Our task concerns ZnCdO2 (P3m1). We look for the biaxial strain in the (0001) plane at which its volume per atom is 13.749 Å³, within 0.010 Å³. The calculations use PET-MAD-S 1.6 and run in UPET 0.3.1. Keep in mind that only a few settings are available. They are -1.5, -1, -0.5 and 0 %.

We begin at 0 %. The first run gives 13.888 Å³. The current value is too high. Here the physics helps, since stretching a crystal usually gives it more volume. The next setting is therefore -1 %. It gives 13.746 Å³.

This value lies within the tolerance. The search ends after two runs. Interpolating between our results gives a more precise estimate. The value 13.749 Å³ would be reached at roughly -0.979 %.